### Selection of a crystal from sheets that contain sulfur for a set energy above the bulk

The question addressed was which of 12 sheets that contain sulfur would have an energy above the bulk of 0.49 J/m² with a tolerance of 0.01 J/m². Calculations with r2SCAN+D3(BJ) in VASP were performed on one candidate at a time.

Earlier calculations had already provided the mean nearest-neighbour distance for each candidate, as shown below.

```
candidate            form  mean nearest-neighbour distance (Å)
Hf4TiSnS12   single layer                               2.5044
VWS4         single layer                               2.3615
Ga2SeS           4 layers                               2.3925
TiPt2Se4S2   single layer                               2.4365
W4Se7S           2 layers                               2.4876
Hg4TeSO8     single layer                               1.8066
Cu2TeS           4 layers                               2.3579
Hf3Te2Se2S2  single layer                               2.6296
SnS2             5 layers                               2.5692
W2Mo2Se3S5   single layer                               2.4306
NbS2             5 layers                               2.4704
Sn3Se2S4         2 layers                               2.5941
```

In earlier results for sheets that contain sulfur, crystals whose mean nearest-neighbour distance was larger mostly had a lower energy above the bulk. Candidates were chosen with this in mind.

For W2Mo2Se3S5, the first candidate, the calculated energy above the bulk was 0.44 J/m². As the value fell short of the target, the next candidate was VWS4, whose mean nearest-neighbour distance was smaller at 2.3615 Å. The result was 0.50 J/m². This result identified the crystal that had been sought, after two runs.